In this example, the pressure is sought at which the lattice parameter c of Zn (hcp) reaches 4.6273 Å, within 0.0080 Å. The question is answered by calculations with PBEsol in VASP. Runs are restricted to a fixed set of settings, namely 0, 2, 4, 6 and 8 GPa.

The search is started at 0 GPa, where 4.7896 Å is obtained. The result obtained so far is too high. This can be corrected by using the fact that pressure usually shortens the lattice parameters. On that basis 4 GPa is chosen, giving 4.6952 Å. From the last two runs, a straight line gives about 6.9 GPa for the target. The closest available setting, 6 GPa, is chosen, and 4.6578 Å is found. By a linear estimate through the last two points, about 7.6 GPa would be needed. The run is therefore made at 8 GPa, the nearest available setting, and gives 4.6231 Å. This is within the tolerance, so the search is complete.